My aim is a crystal among 9 crystals of three elements with a density of 6.205 g/cm³, give or take 0.200 g/cm³. I run WC calculations in SIESTA for one candidate after another.

The following table lists the known mean atomic mass for each candidate.

```
candidate          mean atomic mass (u)
CuAu2Bi (Heusler)                 166.6
Al4CdPt (R-3m)                     69.2
AlSn2N (P6_3/mmc)                  69.6
Hg4SeS3 (P-43m)                   122.2
Ni3Sn2Bi2 (C2/m)                  118.8
Zn3Te2S (P-3m1)                    80.6
HfBeSi (P6_3/mmc)                  71.9
ScAl3N4 (Pm-3m)                    22.7
Cd3Te2Se (I4/mmm)                 111.9
```

Earlier results for crystals of three elements show that those with a higher mean atomic mass mostly have a higher density, and I used this to guide my choice.

First I calculated ScAl3N4, and the density is 4.078 g/cm³. Since the result is too low, I moved to Al4CdPt, whose mean atomic mass is higher at 69.2 u. The result is 6.050 g/cm³. With 6.050 g/cm³ for Al4CdPt, the target of 6.205 g/cm³ is met. In all I made two runs.